**A target effective hole mass for SnO2 (rutile) and the share of Sn replaced by Zr that yields it**

This search concerns SnO2 (rutile). We want its effective hole mass to come to 1.785 mₑ, within 0.030 mₑ, by choosing the share of Sn replaced by Zr. Each setting is calculated with r2SCAN in VASP. Settings in between cannot be run. The allowed settings are 0, 25, 50, 75 and 100 %.

The first run is at 0 %. It gives 1.426 mₑ. The first run sits at one end of the available settings. Its value is too low. Settings on one side remain to be tried. Next comes 50 %, with a result of 1.771 mₑ. The value lies within the tolerance. We stop after two runs.